Here we search for one setting. What biaxial strain in the (111) plane brings the density of ZnSe (zinc blende) to 5.01 g/cm³? We accept any result within 0.01 g/cm³. The runs use VASP with PBE. Runs are possible at 0, +1, +2 and +3 %, and at no other setting.

Run one, at 0 %, gives 5.08 g/cm³.

We are too high at the moment. Recall that stretching a crystal usually lowers its density. This points us to +1 %, which gives 5.01 g/cm³.

That is within the tolerance, so the search ends.